### Thickness of a film with (110) faces and the minimum direct gap of GaN (zinc blende)

At which thickness of a film with (110) faces does the minimum direct gap of GaN (zinc blende) reach 2.73 eV, within 0.01 eV? Calculations with HSE06@PBE in GPAW answer this. A separate relaxation with PBE gave the crystal structures used here. Only the settings 6.4, 8, 9.6 and 11.2 Å are available for runs.

The search begins at 11.2 Å, with a result of 2.61 eV.

The search started from an extreme setting. That run gave a value that was too low. All remaining settings therefore lie on one side. The next choice was 9.6 Å, which gave 2.63 eV.

The step helped but was too small. Going on to 6.4 Å gives 2.73 eV.

The value falls within the tolerance. The search took three runs in all.

The runs are collected below in the order in which they were done.

<table>
<tr><th>thickness (Å)</th><th>minimum direct gap (eV)</th></tr>
<tr><td>11.2</td><td>2.61</td></tr>
<tr><td>9.6</td><td>2.63</td></tr>
<tr><td>6.4</td><td>2.73</td></tr>
</table>